The question addressed here is at which biaxial strain in the (001) plane the minimum direct gap of Sc2GaInN4 (Pmm2) reaches 1.614 eV, within 0.005 eV, and calculations with CP2K at the LDA level are used to answer it. Structural relaxation preceded the calculations and was performed with PBE. It should be kept in mind that the available settings are limited to -0.5, 0, +0.5 and +1 %.

A calculation at -0.5 % provides the starting value of 1.543 eV.
A value that is too low at the very end of the range leaves only the settings on one side to be tried, and the search accordingly moved to +0.5 %, where the result was 1.614 eV.
As this result falls within the tolerance around the target of 1.614 eV, the search stopped at this point.